## Share of Ca replaced by Mg required for a target volume per atom in CaCN2 (R-3m)

This section determines the share of Ca replaced by Mg for which CaCN2 (R-3m) has a volume per atom of 11.8 Å³, with a tolerance of 0.2 Å³. The calculations were done with UPET at the PET-OMAD-S level. Settings other than 0, 33.3, 66.7 and 100 % cannot be run.

A first calculation at 0 % yields 14.3 Å³. Run 1 was made at an extreme setting. Its result exceeds the target, which leaves the settings on one side as the only candidates. 66.7 % follows and yields 11.9 Å³. This meets the target of 11.8 Å³ within the tolerance, and the search stops here.